To find which of 10 films that contain antimony reaches an ionisation energy of 5.036 eV within 0.010 eV, calculations with r2SCAN in VASP are made candidate by candidate. Earlier calculations provide the band gap for every candidate, as collected in the following table.

```
candidate         crystal structure    film  band gap (eV)
PtSbAs(001)                   P2_13  12.4 Å          0.152
AlInSbP(11-20)                 P3m1   4.2 Å          1.992
Ga2InSb3(010)                  Imm2  20.2 Å          0.655
BSb(110)                zinc blende   3.7 Å          0.962
In5Sb2AsP2(010)                  Cm   6.5 Å          0.664
Al2InSb3(010)                  Imm2  13.5 Å          0.874
InAlSb2(11-20)                 P3m1   8.9 Å          1.293
Ga3In2Sb5(100)                 Imm2   4.4 Å          1.229
Al3Ga2Sb5(11-20)                R3m   8.7 Å          0.939
AlSb(11-20)                wurtzite   8.7 Å          1.575
```

Among films that contain antimony, a larger band gap has mostly gone with a higher ionisation energy in earlier results, and this guides the search.

To begin with, AlSb(11-20) is calculated and yields 5.310 eV.

Too high a result calls for a smaller band gap, and BSb(110), with 0.962 eV, gives 5.027 eV.

The crystal thus meets the target within the tolerance, and the search ended.